Using MACE 0.3.16 with MACE-MPA-0, we look for the share of In replaced by Ga at which the lattice parameter a of InSb (zinc blende) comes to 6.6119 Å, to within 0.0200 Å. Sampling is restricted to 0, 25, 50, 75 and 100 %, with nothing in between.

The search begins at 25 %, with a result of 6.5061 Å.

Since the value is too low and a single run cannot tell the direction, 0 % is tried next, giving 6.6114 Å. This falls within the tolerance, so the search for 6.6119 Å ends with two runs.